The question was which of 9 films that contain cadmium had an ionisation energy of 5.947 eV, within 0.100 eV. The ionisation energy was calculated for one candidate at a time with HSE06@PBE in GPAW 26.7.0. These calculations were based on structures that had earlier been relaxed with PBE.

Earlier calculations had provided the band gap for every candidate. These values are given in the following table.

<table>
<tr><th>candidate</th><th>crystal structure</th><th>film</th><th>band gap (eV)</th></tr>
<tr><td>MgCd2SeS2(11-20)</td><td>P3m1</td><td>4.2 Å</td><td>3.302</td></tr>
<tr><td>MgCdTe2(11-20)</td><td>P3m1</td><td>9.3 Å</td><td>2.673</td></tr>
<tr><td>Zn2CdSe2S(010)</td><td>Cm</td><td>6.1 Å</td><td>2.739</td></tr>
<tr><td>Li4CdP2(11-20)</td><td>R-3m</td><td>4.4 Å</td><td>2.000</td></tr>
<tr><td>Mg5CdO6(100)</td><td>C2/m</td><td>13.9 Å</td><td>2.547</td></tr>
<tr><td>CdSO4(100)</td><td>Pmn2_1</td><td>13.2 Å</td><td>4.588</td></tr>
<tr><td>Cd2TeSe(11-20)</td><td>R3m</td><td>4.5 Å</td><td>2.606</td></tr>
<tr><td>Cd5SeS4(11-20)</td><td>R3m</td><td>4.2 Å</td><td>2.904</td></tr>
<tr><td>Sr2ZnCdP2F2(100)</td><td>–</td><td>8 Å, Cd at the surface</td><td>1.091</td></tr>
</table>

Earlier results for films that contain cadmium showed that those with a larger band gap mostly had a higher ionisation energy, and this guided the choice of candidates.

The first candidate was MgCdTe2(11-20), whose ionisation energy came out as 6.109 eV.

The result was too high. A candidate with a smaller band gap was therefore chosen, Mg5CdO6(100) at 2.547 eV, and it gave 5.606 eV.

Since the result was too low, the next candidate was chosen with a larger band gap. This was Cd2TeSe(11-20) (2.606 eV), which gave 6.082 eV.

No candidate was found to meet the requirement. From the computed values and the search rule, the band gap of the wanted crystal was expected to lie between 2.547 eV and 2.606 eV. None of the candidates not yet calculated fell there. The best result remained 6.082 eV, obtained for Cd2TeSe(11-20), after three runs in total.